### Finding the strain along [100] under uniaxial stress at which Ga2In2AsP3 (Pmm2) reaches a target minimum direct gap

The minimum direct gap of Ga2In2AsP3 (Pmm2) depends on the strain along [100] under uniaxial stress. Runs with PBEsol in VASP 6.6.1 are used to find where it comes to 0.528 eV, within 0.005 eV. Runs can only be done at -2, -1, 0, +1 and +2 %. Nothing in between is available.

The search begins at -2 %, with a result of 0.462 eV. Run 1 was at an end of the available range. The value was too low. The search continues on the one remaining side. Setting 0 % gives 0.530 eV.

This meets the tolerance, which ends the search after two runs. An exact value of 0.528 eV would lie at about -0.06 %, by interpolation between runs.